Searching crystals of space group F-43m for a chosen band gap

Using PBEsol in SIESTA 5.4.2, we will calculate the band gap of 10 crystals of space group F-43m one by one until we find one at 3.07 eV, allowing a deviation of 0.10 eV.

We already know the mean atomic mass of all candidates. It is listed below.

| candidate | mean atomic mass (u) |
|---|---|
| CsRbInAgI6 | 120 |
| ZnSnN2 | 53 |
| MgGa4CdO8 | 39 |
| CsRbInAgF6 | 56 |
| CsRbInAgCl6 | 65 |
| CsRbInAgBr6 | 92 |
| ScAlCdCu | 62 |
| TiSiO4 | 23 |
| ZrSi5N8 | 25 |
| RbSrLaWO6 | 59 |

Here a trend helps: among crystals of space group F-43m, a higher mean atomic mass mostly goes with a smaller band gap, according to earlier results. This guides which candidate to try next.

As a first try, CsRbInAgBr6 gives 0.00 eV. This is too low, so a crystal with a lower mean atomic mass is taken next: ZrSi5N8, with 25 u. It gives 3.11 eV. That value is close enough to the target of 3.07 eV, and this crystal is the one the search was after. It took two runs.